Calculations with PBEsol in the unnamed plane-wave code are used to find the biaxial strain in the (001) plane that brings the density of states near the Fermi level of ZrV2 (cubic Laves) to 1.795 states/eV per atom, within 0.007 states/eV per atom. Calculations can be done at -2.4, -1.2, 0, +1.2 and +2.4 % and at no other setting.

Starting at 0 %, the result is 1.876 states/eV per atom. The result exceeds the target, and a single run gives no direction. A second run at -1.2 % yields 1.846 states/eV per atom. A linear estimate from the last two runs puts the target at about -3.2 %. The nearest available setting, -2.4 %, gives 1.795 states/eV per atom. This is within the tolerance, and the search ends.